This section searches 9 crystals of space group Pm for one with an effective hole mass of 0.567 mₑ within 0.070 mₑ. Each candidate's effective hole mass is calculated in turn with PBEsol, using VASP 6.6.1.

The candidates and their band gap, as obtained in earlier calculations, are tabulated below.

\begin{tabular}{lr}
\hline
candidate & band gap (eV) \\
\hline
Sc3BN4 & 0.70 \\
CuSiH2O4 & 0.45 \\
GeSnS2 & 0.35 \\
HfTi2SiO8 & 1.74 \\
Al4Ga2Sb3As3 & 0.39 \\
K8SiSn3O12 & 2.31 \\
Ca2BrCl3 & 4.82 \\
NaTlH2O2 & 1.88 \\
Al2GaIn2As3P2 & 0.73 \\
\hline
\end{tabular}

Earlier results for crystals of space group Pm show that those with a larger band gap mostly have a larger effective hole mass, and this guides the choice of candidates.

Starting with Al4Ga2Sb3As3 gives an effective hole mass of 0.128 mₑ.

The value falls short of the target, so the next candidate should have a larger band gap. Al2GaIn2As3P2, at 0.73 eV, gives 0.152 mₑ.

The result lies below the target. The next choice, HfTi2SiO8, has a larger band gap of 1.74 eV and gives 1.849 mₑ.

No crystal meeting the requirement was identified. The results gathered so far, together with the selection rule, indicate a band gap in the range 0.73 eV to 1.74 eV. There is no untried candidate in that range. Of the crystals examined, Al2GaIn2As3P2 came nearest, at 0.152 mₑ.